Matching a prescribed effective hole mass within a set of crystals of three elements

The question is which of 8 crystals of three elements has an effective hole mass of 1.2 mₑ, within 0.1 mₑ. I calculate the effective hole mass for one candidate at a time with LDA in VASP. All structures used here had first been relaxed with PBE. Known values of the band gap, from earlier calculations, for each candidate:

| candidate | band gap (eV) |
|---|---|
| Al2AsP (Cm) | 1.390 |
| Al3GaS6 (R3) | 1.709 |
| ZrHf3O8 (P1) | 3.931 |
| TlPbI3 (Cmcm) | 1.973 |
| SnSiO4 (P6_3) | 2.817 |
| TiSi3C4 (P3m1) | 0.950 |
| LaScO3 (P6_3/mmc) | 3.128 |
| Zr3TiSe8 (Amm2) | 0.426 |

Among crystals of three elements, a larger band gap has mostly gone with a larger effective hole mass in earlier results. I let this guide my choice.

My first calculation is for SnSiO4. It gives 3.0 mₑ. The last value is too high. I continue with Zr3TiSe8, whose band gap of 0.426 eV is smaller, and get 0.3 mₑ. Drawing a straight line through the last two results gives a band gap of about 1.223 eV for the target. Of those left, Al2AsP is closest, at 1.390 eV. The result is 0.3 mₑ. The value is below the target. I move to TlPbI3, whose band gap is larger (1.973 eV), and obtain 0.8 mₑ. Search closed without a match. From the results so far and the rule that guided the search, the wanted crystal should have a band gap between 1.973 eV and 2.817 eV, but none of the untried candidates falls in that range. The closest result was that of TlPbI3, at 0.8 mₑ.